Among 11 crystals of three elements, the aim was a mean nearest-neighbour distance of 2.60 Å to within 0.02 Å. Each candidate was calculated in turn with PET-OMAD-S+D3(BJ) in UPET 0.3.1. Below is the mean atomic mass of each candidate, which was known before the search.

```
candidate  structure  mean atomic mass (u)
Al2SbP         P-4m2                 51.67
ZrSi7C8           Pm                 23.99
Sc2AlN3        P-3m1                 26.49
Cd2TeS         P-4m2                 96.12
LaOF          P4/nmm                 57.97
Zn3Te2Se        Imm2                 88.39
Zr3Ge3N8         P-6                 43.12
MgZnO2          R-3m                 30.42
MgAl2O4       spinel                 20.32
ZnCd3Se4        P2_1                 89.81
MgZn7O8           Cm                 38.12
```

Earlier results for crystals of three elements showed that those with a higher mean atomic mass mostly had a larger mean nearest-neighbour distance, and this guided the choice.

For the first candidate, LaOF, the mean nearest-neighbour distance came out as 2.48 Å. The value fell short of the target, so we moved to a higher mean atomic mass and took Zn3Te2Se (88.39 u), which gave 2.48 Å. To bring the value up, we picked Cd2TeS, with a higher mean atomic mass of 96.12 u, and obtained 2.59 Å. This was the crystal the search had been looking for, found after three runs.